I search 15 crystals of three elements for a formation energy of -0.49 eV/atom ± 0.06 eV/atom, calculating one candidate after another with LDA in VASP.

Known mean nearest-neighbour distances from earlier calculations, one per candidate:

```
candidate            mean nearest-neighbour distance (Å)
TaVN2 (P4/mmm)                                     2.110
Nb5CN4 (R-3m)                                      2.175
Ge2SnO6 (C222)                                     1.747
Ir3Ru2Si10 (I4/mmm)                                2.442
MoSiGe (Cmcm)                                      2.608
Hf2CN (C2/m)                                       2.235
B6PN5 (P-62m)                                      1.487
GaIn2P3 (P3m1)                                     2.428
Zn4CdS5 (I-4m2)                                    2.320
LaGa3Cu (I-4m2)                                    2.622
NbNiGe (P6_3mc)                                    2.449
NiRhRu2 (P3m1)                                     2.535
Al2SeS (P3m1)                                      2.368
Ga2PdSi2 (P-3m1)                                   2.457
ZnSiN2 (P-6m2)                                     1.794
```

I rely on a trend from earlier results for crystals of three elements: those whose mean nearest-neighbour distance is larger mostly have a formation energy that is higher.

First, Ga2PdSi2: -0.01 eV/atom. Above the target, so the next candidate should have a smaller mean nearest-neighbour distance. Nb5CN4, at 2.175 Å, gives -1.27 eV/atom. A straight line through the last two results puts the target at a mean nearest-neighbour distance of about 2.350 Å. Of those left, Al2SeS comes nearest (2.368 Å), and it gives -0.81 eV/atom. Below the target, so the next candidate should have a larger mean nearest-neighbour distance. NbNiGe, at 2.449 Å, gives -0.48 eV/atom. This is the crystal I was looking for, so the search ends here.